### A search among crystals that contain germanium for a target Debye temperature

Which of 13 crystals that contain germanium has a Debye temperature of 289 K, within a tolerance of 10 K? To answer this, the Debye temperature of individual candidates is calculated in turn with PET-OMAD-S in UPET.

For all candidates, the mean atomic mass is known in advance and is given below.

```
candidate     structure  mean atomic mass (u)
Si4Ge6SnPb           Pm                    73
GePb3Se4          Pm-3m                   126
SiGe2Pb           I-42d                    95
RuWGe2          Heusler                   108
Si3GeSn3             Cm                    73
CdAg2GeTe4        I-42m                   114
Ge3Te2S          I4/mmm                    84
GeC3              P-4m2                    27
PdGe2          fluorite                    84
NbWSiGe            Pmm2                    94
AlRu2Ge          P4/mmm                    75
Ge2TeSe              Pm                    88
Zr4Ag4Si3Ge5       I4mm                    78
```

As earlier results for crystals that contain germanium show, those with a higher mean atomic mass mostly have a lower Debye temperature, and this relationship informs the order in which candidates are examined.

1. The first candidate is GeC3, with a Debye temperature of 1040 K.
2. This value is too high, so a crystal with a higher mean atomic mass is considered next: RuWGe2, whose mean atomic mass is 108 u. It gives 297 K.

This crystal is therefore the one that was sought, and the search ends after two runs.